**Finding the strain along [010] under uniaxial stress that gives HfS3 (P2_1/m) a chosen band gap**

This section looks for the strain along [010] under uniaxial stress at which HfS3 (P2_1/m) has a band gap of 0.981 eV. A deviation of 0.007 eV is allowed. The calculations use rev-vdW-DF2 in VASP. Runs are possible only at the following settings: -0.5, 0, +0.5 and +1 %.

The first run, at 0 %, gives 1.028 eV. The first result is too high. It is not yet clear which way to go. To find out, a run at +1 % follows. It gives 1.121 eV. A straight line through the last two runs reaches the target at about -0.51 %. The nearest available setting is -0.5 %. It gives 0.979 eV. This result is within the tolerance of the target. The search ends here.